The task is to pick, from 10 crystals that contain phosphorus, one with a longitudinal speed of sound of 5.69 km/s, allowing 0.09 km/s either way. The longitudinal speed of sound of each candidate is calculated with PBEsol in VASP, one at a time. The mean atomic mass is already known for every candidate and is listed in the table below.

```
candidate     structure  mean atomic mass (u)
ZrCoP      half-Heusler                  60.4
Ga3AsP2            P3m1                  57.7
Ca2PI              R-3m                  59.5
B3SbAsP            P3m1                  43.3
La4P3Se           Pm-3m                  90.9
AlGa2As2P            Cm                  57.9
SrP               P-62m                  59.3
In4AsP3             R3m                  78.4
GaIn3As3P           R3m                  83.7
AgSi2P3            Imm2                  42.8
```

A useful guide here comes from earlier results for crystals that contain phosphorus. In these, a higher mean atomic mass is mostly found together with a lower longitudinal speed of sound, and we chose candidates accordingly. First we calculate Ca2PI, which gives 4.43 km/s. We need to bring the value up, so the next crystal should have a lower mean atomic mass. We pick AgSi2P3 (42.8 u) and get 6.34 km/s. Drawing a straight line through the last two results, we expect the target near a mean atomic mass of 48.5 u. The closest remaining candidate is B3SbAsP (43.3 u), which yields 7.53 km/s. The result for B3SbAsP moved away from the target, against the rule of thumb. So the mean atomic mass is not all that counts, and we continue the search. We need to bring the value down, so the next crystal should have a higher mean atomic mass. We pick SrP (59.3 u) and get 4.92 km/s. A linear estimate from the last two results points to a mean atomic mass of roughly 54.6 u. Among the crystals not yet calculated, Ga3AsP2 is nearest at 57.7 u, and we obtain 5.65 km/s. With this result the crystal meets the requirement, and the search stops.